Sheets that contain hafnium screened for work function

The target is a work function of 5.037 eV, within 0.040 eV. The candidates are 10 sheets that contain hafnium. They are calculated one after the other with LDA in SIESTA 5.4.2. For each candidate, the mean nearest-neighbour distance is known from earlier calculations. The table shows these values.

<table>
<tr><th>candidate</th><th>form</th><th>mean nearest-neighbour distance (Å)</th></tr>
<tr><td>HfTiTe2Se2</td><td>single layer</td><td>2.6343</td></tr>
<tr><td>HfTeSe</td><td>4 layers</td><td>2.7068</td></tr>
<tr><td>ZrHfSnSe6</td><td>single layer</td><td>2.6606</td></tr>
<tr><td>HfVSe4</td><td>single layer</td><td>2.5376</td></tr>
<tr><td>HfTe2</td><td>3 layers</td><td>2.8451</td></tr>
<tr><td>HfTeSe2</td><td>single layer</td><td>2.6723</td></tr>
<tr><td>Hf3SnSe8</td><td>2 layers</td><td>2.6527</td></tr>
<tr><td>HfWTe4</td><td>single layer</td><td>2.7620</td></tr>
<tr><td>HfTaSe4</td><td>3 layers</td><td>2.5973</td></tr>
<tr><td>HfTe5</td><td>2 layers</td><td>2.8881</td></tr>
</table>

Earlier work on sheets that contain hafnium links mean nearest-neighbour distance to work function. A larger mean nearest-neighbour distance mostly comes with a smaller work function. The choice of candidates follows this. The search begins with ZrHfSnSe6. The result is 5.909 eV. This is too high. The next candidate should have a larger mean nearest-neighbour distance. HfTe5, at 2.8881 Å, gives 4.848 eV. A straight line through the two latest results hits the target at a mean nearest-neighbour distance of roughly 2.8476 Å. The best match left is HfTe2 with 2.8451 Å. Its value is 5.049 eV. This crystal is the one we were looking for. The search ends after three runs.